# Choice of a crystal with a prescribed band gap from crystals of space group R3

This section looks among 14 crystals of space group R3 for one whose band gap lies within 0.200 eV of 3.448 eV. Each candidate was calculated in turn with PBEsol in FLEUR. All structures had first been relaxed using PBE. The candidates and their known mean atomic masses are as follows.

| candidate | mean atomic mass (u) |
|---|---|
| Na2TaNbO6 | 41.6 |
| Mg2SiSnO6 | 29.1 |
| Ca2ZrHfS6 | 54.2 |
| YAl3O6 | 26.6 |
| ScIn3O6 | 48.5 |
| GaBi3O6 | 79.3 |
| LuTaPb2O6 | 86.6 |
| NaLiTaNbO6 | 40.0 |
| Ni4PtSi3 | 64.3 |
| ScAl2InO6 | 31.0 |
| Co4Si3Ge | 49.1 |
| Mn3FeSi4 | 41.6 |
| NiAuSn2 | 123.3 |
| ScGaBi2O6 | 62.9 |

In earlier results for crystals of space group R3, those with a higher mean atomic mass mostly had a smaller band gap. I relied on this when choosing the next candidate.

1. A first calculation for Ca2ZrHfS6 gave 1.522 eV.
2. As the result was below the target, the next candidate needed a lower mean atomic mass. YAl3O6, with 26.6 u, gave 4.843 eV.
3. I estimated the required mean atomic mass at about 38.2 u with a straight line through the last two points. NaLiTaNbO6, at 40.0 u, was the closest match left and gave 3.206 eV.
4. To bring the value up, I chose ScAl2InO6, whose mean atomic mass is lower at 31.0 u. Its result was 3.264 eV.

That places the crystal within the tolerance, and the search among the candidates ended there.